Picking one of the films that contain lead by its electron affinity

The question was which of 10 films that contain lead had an electron affinity of 3.572 eV, within 0.050 eV. I calculated the electron affinity for one candidate at a time with PBEsol in Quantum ESPRESSO.

The band gap of each candidate was already known from earlier calculations:

<table>
<tr><th>candidate</th><th>crystal structure</th><th>film</th><th>band gap (eV)</th></tr>
<tr><td>CdPbTeSe(11-20)</td><td>R3m</td><td>4.3 Å</td><td>1.5</td></tr>
<tr><td>CdPb3Te4(100)</td><td>C2/m</td><td>21.9 Å</td><td>0.6</td></tr>
<tr><td>SiPbC2(11-20)</td><td>P3m1</td><td>6.8 Å</td><td>0.2</td></tr>
<tr><td>PbSe(001)</td><td>rock salt</td><td>15.4 Å</td><td>0.6</td></tr>
<tr><td>PbCl2(100)</td><td>Pnma</td><td>7.5 Å</td><td>2.8</td></tr>
<tr><td>Cd2SnPb2S5(11-20)</td><td>R3m</td><td>6.0 Å</td><td>0.3</td></tr>
<tr><td>CsPbI3(010)</td><td>Pnma</td><td>7.1 Å</td><td>2.5</td></tr>
<tr><td>Sn3PbO8(010)</td><td>Cmmm</td><td>10.3 Å</td><td>0.3</td></tr>
<tr><td>GePb2C(11-20)</td><td>R3m</td><td>4.0 Å</td><td>0.5</td></tr>
<tr><td>SnPbSe2(110)</td><td>–</td><td>9 Å, Sn at the surface</td><td>0.8</td></tr>
</table>

For films that contain lead, a larger band gap had mostly gone with a smaller electron affinity in earlier results. I chose candidates with that in mind. The search began with Cd2SnPb2S5(11-20), for which I got 4.399 eV. The result was above the target, so the next candidate needed a larger band gap. I chose CdPb3Te4(100) (0.6 eV), which gave 3.621 eV. That was within the tolerance of the target, so this crystal was the one I was looking for.